**Biaxial strain in the (100) plane as a control on the density of Co5Ru (Amm2)**

We ask at which biaxial strain in the (100) plane the density of Co5Ru (Amm2) reaches 10.5 g/cm³, within 0.1 g/cm³, and answer with PBEsol calculations in VASP 6.6.1. Runs are available at -3, -1.5, 0, +1.5 and +3 % and at no other setting.

The search begins at 0 %, which gives 10.1 g/cm³. With the value too low, the study turns to the side that the physics favours, because stretching a crystal usually lowers its density. It runs -1.5 % and obtains 10.3 g/cm³. The last two runs define a straight line that hits the target at about -3.0 %. We calculate at the nearest available setting, -3 %, which gives 10.6 g/cm³. That meets the target of 10.5 g/cm³ within the tolerance, and the search stops after three runs.